## Choice of pressure for a target band gap of Tl6SiGeF14 (Cmmm)

We search for the pressure that brings the band gap of Tl6SiGeF14 (Cmmm) to 3.753 eV, within 0.008 eV, using r2SCAN calculations in VASP 6.6.1. The available settings are limited to 0, 1.5, 3, 4.5 and 6 GPa.

At 1.5 GPa, the first run yields 3.874 eV.

The value is too high. With a single run the direction is unclear, so a second run is made at 4.5 GPa. It gives 3.792 eV.

The last two runs, joined by a straight line, point to about 5.9 GPa. The nearest setting, 6 GPa, gives 3.754 eV.

The result meets the target of 3.753 eV within tolerance, so the search stops here, after three runs.